To find which of 10 crystals of space group Pa-3 that contain selenium reaches a density of 8.01 g/cm³, to within 0.09 g/cm³, the candidates go through PBE+D3(BJ) calculations in GPAW 26.7.0 one at a time. For each candidate, the table below gives its mean atomic mass, which is known beforehand.

```json
[
  {"candidate": "HfSe2", "mean atomic mass (u)": 112.14},
  {"candidate": "VSe2", "mean atomic mass (u)": 69.63},
  {"candidate": "FeSe2", "mean atomic mass (u)": 71.26},
  {"candidate": "SnSe2", "mean atomic mass (u)": 92.22},
  {"candidate": "ZnSe2", "mean atomic mass (u)": 74.44},
  {"candidate": "ZrSe2", "mean atomic mass (u)": 83.06},
  {"candidate": "RhSe2", "mean atomic mass (u)": 86.95},
  {"candidate": "BiSe2", "mean atomic mass (u)": 122.31},
  {"candidate": "RuSe2", "mean atomic mass (u)": 86.34},
  {"candidate": "SiSe2", "mean atomic mass (u)": 62.01}
]
```

Among crystals of space group Pa-3 that contain selenium, a higher mean atomic mass has mostly gone with a higher density in earlier results, and the search uses this to pick candidates.

We begin with SiSe2. Its density comes out as 5.40 g/cm³. That is too low, so the next candidate should have a higher mean atomic mass: HfSe2, at 112.14 u. It gives 7.99 g/cm³. The value lies within the tolerance, which makes this crystal the answer to the search.